Search of films with (11-20) faces by ionisation energy

Task: among 14 films with (11-20) faces, find one with an ionisation energy of 5.856 eV, within 0.100 eV. Each candidate is calculated in turn with HSE06 in the unnamed plane-wave code. Each candidate has a known band gap from earlier calculations. See the table.

```json
[
  {"candidate": "CdSnO3(11-20)", "crystal structure": "R3c", "film": "11.1 Å", "band gap (eV)": 2.23},
  {"candidate": "ZnSe(11-20)", "crystal structure": "R3m", "film": "8.0 Å", "band gap (eV)": 3.02},
  {"candidate": "BaAgP(11-20)", "crystal structure": "P6_3/mmc", "film": "8.9 Å", "band gap (eV)": 1.09},
  {"candidate": "Zn2Cd2SeS3(11-20)", "crystal structure": "R3m", "film": "4.0 Å", "band gap (eV)": 3.27},
  {"candidate": "Sr2ScBiO6(11-20)", "crystal structure": "R-3", "film": "8.7 Å", "band gap (eV)": 2.76},
  {"candidate": "Sc6TeO12(11-20)", "crystal structure": "R-3", "film": "9.2 Å", "band gap (eV)": 4.66},
  {"candidate": "CoAs2O6(11-20)", "crystal structure": "P-31m", "film": "7.2 Å", "band gap (eV)": 3.44},
  {"candidate": "MgZn2P2(11-20)", "crystal structure": "P-3m1", "film": "5.9 Å", "band gap (eV)": 1.31},
  {"candidate": "SrTa2O6(11-20)", "crystal structure": "P-31m", "film": "7.9 Å", "band gap (eV)": 5.91},
  {"candidate": "ScInSe2(11-20)", "crystal structure": "R3m", "film": "3.8 Å", "band gap (eV)": 2.66},
  {"candidate": "InHgPSe(11-20)", "crystal structure": "R3m", "film": "6.3 Å", "band gap (eV)": 1.72},
  {"candidate": "ZnTe(11-20)", "crystal structure": "P6_422", "film": "7.1 Å", "band gap (eV)": 1.33},
  {"candidate": "Pb5Te3Se2(11-20)", "crystal structure": "R-3m", "film": "6.7 Å", "band gap (eV)": 0.55},
  {"candidate": "CsIBr2(11-20)", "crystal structure": "R-3m", "film": "16.1 Å", "band gap (eV)": 2.95}
]
```

Earlier results for films with (11-20) faces help here. In these, the ionisation energy is mostly higher when the band gap is larger.

Zn2Cd2SeS3(11-20) is calculated first. Its ionisation energy is 6.607 eV.

This is too high, so we need a smaller band gap. CdSnO3(11-20) has 2.23 eV. Its result is 7.465 eV.

This is further from the target, not closer. So the band gap is not the only factor. We go on with the search after CdSnO3(11-20). To bring the result down toward the target, we choose a smaller band gap: Pb5Te3Se2(11-20) with 0.55 eV, giving 4.691 eV.

Draw a straight line through the last two results. It meets the target at a band gap of about 1.26 eV. So we try MgZn2P2(11-20), whose band gap is 1.31 eV. It gives 5.309 eV.

A linear estimate from the last two results gives a band gap of about 1.98 eV. The closest remaining candidate is InHgPSe(11-20) (1.72 eV). Its result is 5.802 eV.

This crystal fits. The search stops here.